Goal: a band gap of 3.286 eV, to within 0.100 eV. The candidates are 11 crystals that contain oxygen. PBE calculations in Quantum ESPRESSO are run for one at a time.

From earlier calculations, we already have the formation energy for each candidate:

| candidate | formation energy (eV/atom) |
|---|---|
| ZnCd4O5 (I4/mmm) | -1.0145 |
| BaSr2Zr3O9 (P-3m1) | -3.2409 |
| RbKNb2O6 (Pma2) | -2.5164 |
| TaPb2BiO6 (Fm-3m) | -1.5950 |
| SiO2 (P2_13) | -2.7966 |
| BaSrScNbO6 (P4/nmm) | -3.0659 |
| Ir3RuO8 (R-3) | -0.7567 |
| Ca2ZrSnO6 (Fm-3m) | -2.6144 |
| CaSc2TiO6 (R3) | -3.2914 |
| LiYSO (P3m1) | -2.2948 |
| Li2TaNbO6 (P4/m) | -2.5401 |

We can use a trend here. Earlier results for crystals that contain oxygen show that the band gap is mostly smaller where the formation energy is higher. This points to the next candidate.

For Li2TaNbO6, the first candidate, the calculation gives 2.071 eV.

That is too low. So a crystal with a lower formation energy comes next: BaSrScNbO6, whose formation energy is -3.0659 eV/atom. It gives 0.747 eV.

The result for BaSrScNbO6 moved away from the target. The rule of thumb failed here. Formation energy is not all that counts. The search goes on. Being too low, this calls for a candidate with a formation energy that is lower. CaSc2TiO6, at -3.2914 eV/atom, gives 3.429 eV.

Draw a straight line through the last two results. It reaches the target near a formation energy of -3.2794 eV/atom. The closest remaining candidate is BaSr2Zr3O9 (-3.2409 eV/atom), which gives 3.254 eV.

This is within the tolerance. It is the crystal we were looking for.